For MgZn3O4 (P3m1), the mean nearest-neighbour distance is to be brought to 1.9727 Å, within 0.0020 Å, by choosing the biaxial strain in the (0001) plane. Calculations with PET-OMAD-S in UPET at different settings settle the question. Here the available settings are -2.4, -1.2, 0, +1.2 and +2.4 %, and results exist for no others.

Starting at -1.2 %, the result is 1.9623 Å. As the value we have is too low, we use the fact that stretching a crystal usually moves its atoms apart to decide where to go next. This points to +1.2 %, for which the calculation gives 1.9808 Å. A straight line through the last two runs reaches the target at about +0.1 %. The nearest available setting is 0 %, which gives 1.9716 Å. That is close enough to the target, and the search is complete after three runs.